This section determines the biaxial strain in the (001) plane at which the volume per atom of Sr2TiNbO6 (P4/mmm) reaches 13.26 Å³, within 0.05 Å³. The answer is obtained from MACE-MPA-0 calculations in MACE. The available runs are restricted to the settings -3, -1.5, 0, +1.5 and +3 %.

The initial run is made at −1.5 % and gives 12.70 Å³.
As the current value is too low and stretching a crystal usually gives it more volume, the search moves to 0 %. The result there is 12.97 Å³.
From the last two runs, a linear estimate puts the target at approximately +1.6 %. The next run is therefore at +1.5 %, the nearest setting available, and gives 13.25 Å³.
This meets the target within the tolerance, and the search is concluded.